The search covers 12 crystals that contain zirconium. Target: a formation energy of −3.838 eV/atom, within 0.100 eV/atom. Each candidate is calculated in turn, with LDA in VASP. Each candidate has a mean nearest-neighbour distance from earlier calculations. These are listed below.

```
candidate           mean nearest-neighbour distance (Å)
Ce2ZrS6 (P-3m1)                                    2.68
Sc2ZrAs2Se2 (Pmmm)                                 2.65
ZrSnPb2O6 (R3m)                                    2.10
Zr2NiRuSi2 (R-3m)                                  2.49
BaZr2SnO6 (Pmm2)                                   2.14
ZrHfO4 (P2_1/c)                                    2.06
Zr2HfMoSi4 (Pm)                                    2.53
ZrTiSi2 (Cmmm)                                     2.61
ZrCoGe2 (P4/nmm)                                   2.52
ZrMoS4 (P-6m2)                                     2.46
ZrWO5 (I4mm)                                       1.86
ZrHfGe2O8 (I-4m2)                                  1.80
```

Earlier results for crystals that contain zirconium show a trend. Those with a larger mean nearest-neighbour distance mostly have a higher formation energy. This guides the choice.

The search starts with BaZr2SnO6. The result is −3.249 eV/atom.

That is too high. The next candidate has a smaller mean nearest-neighbour distance: ZrHfO4, at 2.06 Å. It gives −3.869 eV/atom.

This crystal fits the requirement. No further candidates are needed.